**The mean nearest-neighbour distance of Ge3Sn (R3m) as a function of biaxial strain in the (11-20) plane**

The aim here is to find the biaxial strain in the (11-20) plane at which the mean nearest-neighbour distance of Ge3Sn (R3m) reaches 2.5063 Å, within 0.0020 Å. The calculations use PBE+D3(BJ) in CP2K 2026.2. Calculations were possible only at -1, 0, +1 and +2 %.

We start at 0 %, which gives 2.5239 Å. The value so far is too high. Since stretching a crystal usually moves its atoms apart, the next setting should lie on the side that corrects this, so we try -1 %, which gives 2.5076 Å. That is close enough to the target of 2.5063 Å, and the search stops after two runs.